**Screening point defects in crystals that contain nitrogen by substitution energy**

Which of 12 point defects in crystals that contain nitrogen has a substitution energy of 1.7 eV, within 0.2 eV? We calculate the substitution energy with MACE-MPA-0 in MACE, one candidate at a time.

For each candidate we already have the change in volume per atom from previous calculations:

| candidate | crystal structure | defect | change in volume (%) |
|---|---|---|---|
| Zr4C3N | R-3m | S-doped, cell of 32 atoms | 2.40 |
| Ge3N4 | I-43d | S-doped, cell of 28 atoms | 4.29 |
| InAlN2 | Cm | Pb-doped, cell of 36 atoms | 3.50 |
| ZrHfNbN3 | Imm2 | O-doped, cell of 30 atoms | 0.98 |
| Hf2TiN3 | Immm | O-doped, cell of 30 atoms | 0.23 |
| AlN | wurtzite | Cl-doped, cell of 72 atoms | 2.24 |
| Al3InN4 | P3m1 | Zn-doped, cell of 32 atoms | 1.05 |
| BaSiN2 | Cmce | S-doped, cell of 32 atoms | 3.62 |
| Nb2CN | R-3m | Bi-doped, cell of 28 atoms | 3.85 |
| InN | wurtzite | Ga-doped, cell of 36 atoms | -1.80 |
| Ge2SiN4 | Cc | In-doped, cell of 28 atoms | 2.92 |
| Ga2CuSiN4 | P-6m2 | Al-doped, cell of 32 atoms | 1.37 |

Earlier results for point defects in crystals that contain nitrogen show that those with a larger change in volume per atom mostly have a higher substitution energy. We use this to guide the choice of the next candidate.

1. We begin with Ga-doped InN. Its substitution energy comes out as -0.9 eV.
2. The value falls short of the target, so we go to a larger change in volume per atom. For O-doped Hf2TiN3 (change in volume per atom 0.23 %), the result is -1.4 eV.
3. For O-doped Hf2TiN3, the value moved away from the target, contrary to the rule of thumb. This shows that the change in volume per atom does not decide everything, and we continue. Since the result is below the target, we look for a larger change in volume per atom. S-doped Zr4C3N, at 2.40 %, gives 1.0 eV.
4. From a linear estimate, a change in volume per atom of about 3.03 % should hit the target. Of the remaining crystals, In-doped Ge2SiN4 is closest at 2.92 %, and its result is 1.6 eV.

This result meets the tolerance, so this crystal is the one we wanted.